The strain normal to the plane of NbSbBr (P3m1) was to be brought to -0.6 %, within 0.1 %, by choice of the biaxial strain in the (0001) plane. The runs used PBE+D3(BJ) in GPAW. Runs were possible only at the following settings: -1, -0.5, +0.5 and +1 %.

A first run at -0.5 % gave 0.2 %. The result up to this point was too high, and a crystal that is stretched in a plane usually gets thinner across it. The search therefore went on with +0.5 %, which gave -0.3 %.

The last two runs, joined by a straight line, met the target near +1.10 %. The next run used +1 %, as near as was available, and gave -0.6 %. This was within the tolerance, and the search ended after three runs.